Finding the biaxial strain in the (001) plane that gives Zn6Te3Se2S (Pm) a chosen density

The question is this. At what biaxial strain in the (001) plane does the density of Zn6Te3Se2S (Pm) reach 5.697 g/cm³, within 0.020 g/cm³? We answer it with PBEsol calculations in VASP. Calculations can be run at -3, -1.5, 0, +1.5 and +3 %, and at no other setting.

A first calculation at 0 % gives 5.458 g/cm³.

So far the value is too low. Since stretching a crystal usually lowers its density, the search moves to −1.5 %. The result is 5.571 g/cm³.

A linear estimate from the last two points puts the target near −3.2 %. We run at −3 %, the closest setting on offer, and get 5.687 g/cm³.

The result falls within the tolerance. No further runs are needed.